The question was at which share of Ga replaced by Al the lattice parameter c of Ga4C (R-3m) reached 17.5192 Å, within 0.0200 Å. I answered it with calculations using PBE in GPAW 26.7.0. I was limited to runs at 0, 33.3, 41.7, 83.3 and 100 %, so no intermediate settings were tried.

I started at 100 %, which gave 17.8607 Å. The result from the first run, made at an end setting, was too high. Because no setting existed past that end, the search could only continue in one direction, and 83.3 % gave 17.7223 Å.

The last two runs, joined by a straight line, pointed to about 58.8 %. The closest setting I could use was 41.7 %, and it gave 17.6557 Å. Still not far enough, though the direction was right, so I continued to 0 %. That gave 17.5318 Å. That was within the tolerance of the target, so the search stopped there.